# Which of the crystals that contain lanthanum has the formation energy I want?

I look for a formation energy of −1.28 eV/atom, within 0.10 eV/atom, among 14 crystals that contain lanthanum. The calculations are done with SevenNet-0 in SevenNet 0.13.0, one crystal at a time. The following table gives the mean atomic mass of the candidates, which is known beforehand.

<table>
<tr><th>candidate</th><th>mean atomic mass (u)</th></tr>
<tr><td>LaTiAl2O6 (P4/mmm)</td><td>33.7</td></tr>
<tr><td>LaGaSe3 (R3c)</td><td>89.1</td></tr>
<tr><td>La2Cu2PbO6 (I4/mmm)</td><td>64.4</td></tr>
<tr><td>La3Fe4Ru4B6 (Fmm2)</td><td>65.2</td></tr>
<tr><td>La2AlRuO6 (R-3)</td><td>50.2</td></tr>
<tr><td>LaTiTeO2 (P4/mmm)</td><td>69.3</td></tr>
<tr><td>La8TeSe2SO8 (C2/m)</td><td>77.8</td></tr>
<tr><td>LaAuSi (I4_1md)</td><td>121.3</td></tr>
<tr><td>KLaZr2O6 (P4/mmm)</td><td>45.6</td></tr>
<tr><td>La3Y3Ta2O14 (Pm)</td><td>57.7</td></tr>
<tr><td>LaY3Al4O12 (Im-3m)</td><td>35.3</td></tr>
<tr><td>La3TiAl2O9 (Cmmm)</td><td>44.2</td></tr>
<tr><td>La4InCuO8 (C2/m)</td><td>61.6</td></tr>
<tr><td>LaCBrN2 (P2_1/m)</td><td>51.8</td></tr>
</table>

Earlier results tell me that, for crystals that contain lanthanum, the formation energy mostly follows the mean atomic mass. This guides which candidate I try next.

I start with La3TiAl2O9, whose formation energy comes out at −3.29 eV/atom. The result is too low. The next candidate should have a higher mean atomic mass, so I take LaGaSe3, with 89.1 u, and obtain −1.19 eV/atom. That is within the tolerance, so this is the crystal I was looking for.